The minimum direct gap of BaSe (rock salt) as a function of pressure: work so far

At which pressure does BaSe (rock salt) reach a minimum direct gap of 1.78 eV, within 0.01 eV? We settle this with PBEsol calculations done in Quantum ESPRESSO. The available settings are 0, 1, 2 and 4 GPa, and any answer must come from this list.

A first run at 0 GPa yields 2.00 eV. The first run already used the setting at the end of the range, and its value came out too high. Only settings on one side remain, so the next run used 2 GPa, which gave 1.89 eV. Taking a straight line through the last two runs, we expect the target near 4.0 GPa. The run at 4 GPa, the nearest setting available, gives 1.78 eV. The value is within the tolerance, and we stopped the search at this point, after three runs in total.